Target: an ionisation energy of 4.683 eV ± 0.100 eV. Candidates: 15 films with (110) faces. Method: LDA, GPAW, one candidate per run. The structures used here come from an earlier relaxation carried out with r2SCAN. The table below lists the band gap of each candidate, taken from earlier calculations.

| candidate | crystal structure | film | band gap (eV) |
|---|---|---|---|
| NaHS(110) | P2_1/m | 8.7 Å | 2.966 |
| InSb(110) | zinc blende | 13.9 Å | 0.436 |
| SnPbTe2(110) | P4/mmm | 9.6 Å | 0.337 |
| HgTe(110) | zinc blende | 6.9 Å | 0.678 |
| SrCaTe2(110) | P4/mmm | 19.4 Å | 1.657 |
| Al3As2P(110) | – | 12 Å, P at the surface | 1.008 |
| InAs(110) | zinc blende | 4.3 Å | 1.521 |
| YPO4(110) | I4_1/amd | 12.2 Å | 4.745 |
| K2SiF6(110) | Fm-3m | 11.4 Å | 6.639 |
| SnSeS(110) | Imma | 5.3 Å | 0.791 |
| CuInS2(110) | I-42d | 7.8 Å | 0.682 |
| Al3SbAs2(110) | – | 12 Å, Sb at the surface | 0.488 |
| ZnS(110) | zinc blende | 7.6 Å | 2.317 |
| RbNaF2(110) | P4/mmm | 13.2 Å | 4.523 |
| ZnSe(110) | zinc blende | 8.0 Å | 1.758 |

Within films with (110) faces, the band gap and the ionisation energy have so far tended to rise together, those with a larger band gap mostly having a higher ionisation energy. This informs the selection. K2SiF6(110) is calculated first, giving an ionisation energy of 8.381 eV. Since the value lies above the target, SnPbTe2(110) is chosen for its smaller band gap of 0.337 eV. Its result is 4.469 eV. A straight line through the last two results puts the target at a band gap of about 0.682 eV. Of the remaining candidates, CuInS2(110) (0.682 eV) comes nearest, and it gives 5.376 eV. Above target. Next: InSb(110), smaller band gap (0.436 eV). Result: 4.586 eV. The result matches the target of 4.683 eV, so this crystal is the one looked for, found after four runs.